Among 14 films with (110) faces, we search for an electron affinity of 2.5 eV, with a tolerance of 0.1 eV. The electron affinity is calculated for one candidate after another, with r2SCAN in VASP.

For each candidate, the band gap is already known from earlier calculations. The table shows these values.

| candidate | crystal structure | film | band gap (eV) |
|---|---|---|---|
| SiO2(110) | C222_1 | 13.0 Å | 2.4 |
| Cd2TeSe(110) | Pmn2_1 | 8.0 Å | 1.3 |
| NaH(110) | rock salt | 6.8 Å | 3.5 |
| Li2S(110) | antifluorite | 22.1 Å | 4.0 |
| Cd3TeSe2(110) | Cmc2_1 | 13.0 Å | 1.6 |
| Cs2PtH3F3(110) | Fmm2 | 6.2 Å | 3.1 |
| HfSiO4(110) | I4_1/amd | 4.6 Å | 4.6 |
| GaCuTe2(110) | I-42d | 6.4 Å | 0.6 |
| AlSb(110) | zinc blende | 6.6 Å | 0.3 |
| ZrSiO4(110) | I4_1/amd | 4.7 Å | 4.4 |
| InSb(110) | zinc blende | 11.7 Å | 0.8 |
| TaAgS3(110) | Cmcm | 13.0 Å | 0.3 |
| SnC(110) | zinc blende | 5.4 Å, H-capped | 2.6 |
| BN(110) | zinc blende | 5.1 Å | 3.2 |

Among films with (110) faces, a larger band gap mostly goes with a smaller electron affinity. This is known from earlier results. It guided my choice.

1. Our first candidate is TaAgS3(110), with a calculated electron affinity of 5.3 eV.
2. Since the result is too high, we look for a larger band gap. NaH(110) has 3.5 eV. Its result is 1.0 eV.
3. A linear estimate from the last two results gives a band gap of about 2.4 eV. SiO2(110) is the closest of the remaining candidates, with 2.4 eV. It gives 4.2 eV.
4. A straight line through the last two results puts the target at a band gap of about 3.0 eV. Of the crystals left, Cs2PtH3F3(110) comes closest, at 3.1 eV. It gives 2.5 eV.

This is within the tolerance of the target. So this is the crystal we were looking for.